# Matching a wanted volume per atom among crystals that contain cobalt

The question is which of 11 crystals that contain cobalt reaches a volume per atom of 11.94 Å³, within 0.40 Å³. We answer it by calculating one candidate after the other with PBE in VASP 6.6.1.

The following table gives the mean atomic mass of all candidates, known before the search begins.

| candidate | structure | mean atomic mass (u) |
|---|---|---|
| Co3Ni3Ru2 | P-4m2 | 69 |
| CoAuAs2 | P-3m1 | 101 |
| Fe5CoTe6 | P-3m1 | 92 |
| Mn4Co11Ge5 | R-3m | 62 |
| NdGa3Co | Pm-3m | 82 |
| Zr2CoSn4 | Cmcm | 102 |
| Ca3Cd8Co4 | I4/mmm | 84 |
| Dy2CoP2 | P-3m1 | 89 |
| CoNi2SO6 | R3 | 30 |
| CoMo9B6 | I4/m | 62 |
| DyCo12B6 | R-3m | 49 |

For crystals that contain cobalt, earlier results suggest that mean atomic mass and volume per atom mostly rise together. A candidate with a higher mean atomic mass is therefore likely to have a larger volume per atom, and we choose accordingly.

The search opens with Ca3Cd8Co4. Its volume per atom is 20.21 Å³.

The result is above the target. We therefore try DyCo12B6, with a lower mean atomic mass of 49 u, and obtain 9.88 Å³.

Since we are below the target, we choose a crystal with a higher mean atomic mass. Mn4Co11Ge5, at 62 u, gives 11.72 Å³.

The search is finished, since this crystal comes close enough to 11.94 Å³. It took three runs.